**Screening of crystals of four elements for a target effective hole mass**

The search covers 8 crystals of four elements, with the aim of finding an effective hole mass of 0.49 mₑ (tolerance 0.04 mₑ). Candidates were calculated one after another with PBE+D3 in VASP.

Values of the minimum direct gap from earlier calculations are collected below for all candidates.

<table>
<tr><th>candidate</th><th>structure</th><th>minimum direct gap (eV)</th></tr>
<tr><td>Cd3Sn3Se5S</td><td>P3m1</td><td>1.008</td></tr>
<tr><td>MgCdSn2O6</td><td>R3</td><td>1.768</td></tr>
<tr><td>Al4Te2SeS</td><td>P3m1</td><td>1.155</td></tr>
<tr><td>Cs2Sn2Br3Cl3</td><td>Pmmm</td><td>0.507</td></tr>
<tr><td>Cs2BaPbCl6</td><td>P4/mmm</td><td>2.787</td></tr>
<tr><td>Cs2Sn2Br3Cl3</td><td>P4mm</td><td>0.536</td></tr>
<tr><td>Al3Ga2InP6</td><td>P31m</td><td>1.651</td></tr>
<tr><td>Li2GePbS4</td><td>I-4</td><td>1.742</td></tr>
</table>

Among crystals of four elements, a larger minimum direct gap has mostly gone with a larger effective hole mass in earlier results, and the selection was made accordingly.

The calculation for MgCdSn2O6, taken first, yields 2.29 mₑ. This is above the target, so a crystal with a smaller minimum direct gap was chosen next: Cs2Sn2Br3Cl3 (Pmmm), whose minimum direct gap is 0.507 eV. It gives 0.06 mₑ. Connecting the last two results by a straight line gives a minimum direct gap of about 0.750 eV for the target. The next candidate, Cs2Sn2Br3Cl3 (P4mm) (0.536 eV), gives 0.06 mₑ. Too low. Moving to a larger minimum direct gap, the next candidate is Cd3Sn3Se5S (1.008 eV), which yields 0.84 mₑ. The search was stopped after four runs. According to the results so far and the rule used to select candidates, the sought crystal should have a minimum direct gap in the range 0.536 eV to 1.008 eV. No untried candidate lies in this range, and the closest value obtained was 0.84 mₑ, for Cd3Sn3Se5S.